Finding a crystal with a target ionisation energy among films with (100) faces that contain nitrogen

We search 9 films with (100) faces that contain nitrogen for an ionisation energy of 4.893 eV, allowing 0.070 eV. The ionisation energy of each candidate is computed separately with PBE in CP2K. Earlier calculations already provide the band gap for every candidate, listed here.

| candidate | crystal structure | film | band gap (eV) |
|---|---|---|---|
| ZnGeN2(100) | Pna2_1 | 8.3 Å | 1.1 |
| Sc5InN6(100) | C2/m | 6.8 Å | 0.8 |
| GaAlN2(100) | Pmn2_1 | 6.3 Å | 2.2 |
| Al2GaInN4(100) | I-4 | 11.5 Å | 0.4 |
| YSc4N5(100) | C2/m | 14.1 Å | 0.3 |
| MgSiN2(100) | Pna2_1 | 8.0 Å | 2.1 |
| Si2Ge2SbN3O2(100) | – | 10 Å, Sb at the surface | 1.0 |
| GaInN2(100) | Pmn2_1 | 10.2 Å | 0.8 |
| ScAlN2(100) | C2/m | 6.6 Å | 1.2 |

The choice is guided by earlier results for films with (100) faces that contain nitrogen: where the band gap is larger, the ionisation energy is mostly higher as well. The calculation for YSc4N5(100), the first candidate, yields an ionisation energy of 3.860 eV. The result falls short of the target. We move to a larger band gap and take ScAlN2(100) (1.2 eV), which yields 4.085 eV. To raise the value, the next candidate has a larger band gap. This is MgSiN2(100) at 2.1 eV, giving 4.851 eV. This crystal falls within the tolerance and is therefore the match. The search took three runs.